Which of 14 crystals of three elements has a volume per atom of 10.50 Å³, within 0.60 Å³? The volume per atom is calculated for one candidate at a time, with PBEsol in VASP. Known values of the mean atomic mass for the candidates are given in the following table.

```
candidate              mean atomic mass (u)
W2TeO9 (Cmmm)                            53
LaOs4As12 (Im-3)                        106
RbCd4As3 (R-3m)                          95
Al2NiCu (P3m1)                           44
Ti2Pb3O7 (I4/mmm)                        69
La5AlO9 (R3)                             58
NiReAs (half-Heusler)                   107
Zr3Cu4Si2 (P-62m)                        65
SrMnO2 (P4/mmm)                          44
AlAs2N3 (R3)                             36
In2B3N5 (Imm2)                           33
Ga2BiAs (R3m)                           106
Zr2TiC3 (P-3m1)                          44
Zn4TeSe3 (P-43m)                         78
```

Among crystals of three elements, a higher mean atomic mass has mostly been found together with a larger volume per atom in earlier results, and the selection was guided accordingly.

The search begins with Al2NiCu, which gives 13.10 Å³. The last value lies above the target. Moving to a lower mean atomic mass, In2B3N5 (33 u) is calculated, and 8.90 Å³ is obtained. The straight line through the two latest results indicates a mean atomic mass of about 37 u. Among those left, AlAs2N3, at 36 u, is nearest. It yields 13.09 Å³. The search is concluded without a match. From the results obtained and the rule used to guide the search, the wanted crystal is expected to have a mean atomic mass between 33 u and 36 u, but none of the untried candidates falls within this interval. The closest value found was that of In2B3N5, 8.90 Å³.